**Biaxial strain in the (0001) plane and the mean nearest-neighbour distance of Zr3Hf2O10 (R-3m)**

For Zr3Hf2O10 (R-3m), the question was at which biaxial strain in the (0001) plane its mean nearest-neighbour distance would equal 2.1812 Å, within 0.0020 Å. It was answered with SevenNet-l3i5 calculations run in SevenNet 0.13.0. The settings open to the runs were limited to 0, +1, +2 and +3 %.

The first run, at 0 %, gave 2.2047 Å. Because the first run had already used an extreme setting and its value was too high, the search could only move in one direction. The next run used +2 %, which gave 2.1826 Å. This met the target within the tolerance. In all, two runs were made.